Which of 16 crystals that contain cadmium has a volume per atom of 9.815 Å³, within 0.800 Å³? We calculate the volume per atom for one candidate at a time. Each run uses SevenNet-l3i5+D3(BJ) in SevenNet 0.13.0. The following table gives the known mean atomic mass of every candidate.

```
candidate           structure  mean atomic mass (u)
KCdF3        cubic perovskite                    42
CdS                 rock salt                    72
Cd3Hg4Se3S4               R3m                   107
Mg3Cd3Se2S4                Cm                    58
ZnCd2Sn3O6                 Cm                    62
MgCd4O5                   R3m                    55
ZnCdTe2                   R3m                   108
CdH2O2                  P-3m1                    29
ZnCdSe2                  P3m1                    84
CdHgS2                 P6_3mc                    94
CdO               zinc blende                    64
Mg3Cd3Se5S               P3m1                    70
KCdCO3F                 P-6m2                    33
Mg3CdF8                  Pmmm                    28
CdSnO3                    R-3                    56
Zn3CdHg2Te6                Cm                   123
```

We know something about crystals that contain cadmium from earlier results. Their mean atomic mass and volume per atom mostly rise together. So a candidate with a higher mean atomic mass likely has a larger volume per atom.

We start with Mg3Cd3Se5S. The result is 26.786 Å³.

The last result is too high. We therefore try CdH2O2, whose mean atomic mass of 29 u is lower. This gives 10.043 Å³.

The value agrees with 9.815 Å³ within the tolerance. So this crystal is the one we wanted.